Looking through crystals of space group P-1 for a given band gap

We want a crystal with a band gap of 0.64 eV, give or take 0.10 eV, from a set of 12 crystals of space group P-1. Each candidate gets its own r2SCAN calculation in VASP. For guidance, here is the known mean atomic mass of each candidate.

```
candidate	mean atomic mass (u)
Zn2AsO5	36
ScV2GaO8	29
Ca3CdC4O12	24
SrGe2O5	39
Sc8Al2GaInN12	32
LiHC2O2	11
PdPtAs4	100
CaMg5W2O12	36
ZrSi2GeO8	29
CaCuAuSn2	108
Ba2LaRuO6	61
AlCuPt2F12	44
```

Among crystals of space group P-1, a higher mean atomic mass has mostly gone with a smaller band gap in earlier results. That guides the choice here. The first candidate is CaMg5W2O12. Its band gap comes out at 3.08 eV. That is above the target. A crystal with a higher mean atomic mass should help, so PdPtAs4 (100 u) is next, giving 0.63 eV. Found it after two runs. The search ends.